Which of 15 crystals of space group R3m that contain sulfur has a band gap of 2.531 eV, within 0.070 eV? We calculate the band gap one candidate at a time with LDA (VWN) in FLEUR. The underlying crystal structures were obtained by relaxation with PBEsol.

The mean atomic mass, already known, is listed for each candidate:

| candidate | mean atomic mass (u) |
|---|---|
| CdPbSeS | 108 |
| Zn2SeS | 60 |
| CsRbSI3Br3 | 97 |
| Zn2TeS | 73 |
| CrAgS2 | 56 |
| VCu3Se3S | 64 |
| YAuSO | 83 |
| MgZn2BeS4 | 37 |
| ZnGaPS | 50 |
| VCu3SeS3 | 52 |
| Cs2SI3Br3 | 102 |
| MgPbSeS | 86 |
| Hg2TeS | 140 |
| CdPb3Se2S2 | 120 |
| ZnPbSeS | 96 |

The choice is guided by earlier results for crystals of space group R3m that contain sulfur: those with a higher mean atomic mass mostly have a smaller band gap.

The first candidate, Cs2SI3Br3, gives 0.737 eV.

Too low. A lower mean atomic mass is needed, so MgZn2BeS4 (mean atomic mass 37 u) is calculated, giving 2.557 eV.

This crystal is the one sought, and the search ends.